For BN (zinc blende), we search for the thickness of a film with (110) faces that brings the band gap to 2.29 eV. A result within 0.04 eV counts as a match. The method is PBE, and the program is VASP 6.6.1. The runs are limited to 3.8, 6.4, 9 and 11.5 Å.

The first result, at 3.8 Å, is 0.48 eV. The search started at one end of the range, and the result was too low. That leaves only the settings on one side. I chose 9 Å for the next run. The result was 2.30 eV. This is within the tolerance of the target, so the search ends.